# Crystals of four elements: looking for a suitable effective hole mass

Among 12 crystals of four elements, the aim was to find one whose effective hole mass is 0.62 mₑ, give or take 0.05 mₑ. Each candidate was calculated in turn with r2SCAN, using the unnamed code. The table below gives the band gap for each candidate, taken from earlier calculations.

| candidate | band gap (eV) |
|---|---|
| Sr2HfSnO6 (Fm-3m) | 4.9 |
| Sc3AlGa2N6 (Cm) | 2.6 |
| ScInGe2O7 (C2) | 3.7 |
| Zn3HgSe2S2 (P3m1) | 1.2 |
| Zn3Cd2SeS4 (I-4m2) | 1.8 |
| LaLuNb2S8 (I-4) | 1.2 |
| Mg2ZnCdTe4 (Pm) | 2.0 |
| Zn2GeSnAs4 (I-4) | 0.5 |
| Y6ScAlN8 (C2/m) | 0.6 |
| Na3Y3Se2S4 (P-1) | 2.6 |
| BaZr2PbO6 (I-42m) | 3.8 |
| TiSiSn2O8 (P3m1) | 3.8 |

For crystals of four elements, previous results suggest that where the band gap is larger, the effective hole mass is mostly larger too. I let that guide the search.

For Y6ScAlN8, the first candidate, the effective hole mass came out as 0.40 mₑ.

That is too low, so the next candidate had a larger band gap: Zn3HgSe2S2, at 1.2 eV. It gave 0.35 mₑ.

Zn3HgSe2S2 went the wrong way, contrary to the rule of thumb, which shows that the band gap is not the whole story. Being below the target, this pointed towards a larger band gap, so I took Mg2ZnCdTe4 next, with a band gap of 2.0 eV, and got 0.37 mₑ.

Since the result is below the target, I picked Sc3AlGa2N6, whose band gap is larger, at 2.6 eV. It came out at 0.65 mₑ.

This crystal fits the target, so no further candidates needed checking.